## A search through crystals of space group C2/m for a specific formation energy

The question is which of 11 crystals of space group C2/m has a formation energy of -1.353 eV/atom, within 0.100 eV/atom. The formation energy is calculated with PBE in Quantum ESPRESSO 7.5, one candidate at a time. For each candidate the mean atomic mass is already available:

| candidate | mean atomic mass (u) |
|---|---|
| NaAg4Br5 | 85.40 |
| Sc2Si2O7 | 23.46 |
| Li2Au3F6 | 65.34 |
| Ti4CN3 | 30.69 |
| YGaO3 | 41.33 |
| InCuTe2 | 108.39 |
| Na2RuO3 | 32.51 |
| Sb2AsPF | 73.68 |
| W2Mo | 154.54 |
| Hf3TiNb2N6 | 71.10 |
| In2Ag3BiO6 | 71.52 |

What helps in picking candidates is that, for crystals of space group C2/m, earlier results mostly pair a higher mean atomic mass with a higher formation energy.

1. Starting with W2Mo, the result is -0.004 eV/atom.
2. Too high. A lower mean atomic mass should help, so InCuTe2 is next, with a mean atomic mass of 108.39 u, and it gives -0.111 eV/atom.
3. To bring the value down, the next candidate needs a lower mean atomic mass. That is Li2Au3F6, with 65.34 u, which gives -1.304 eV/atom.

So this crystal is the one, found after three runs.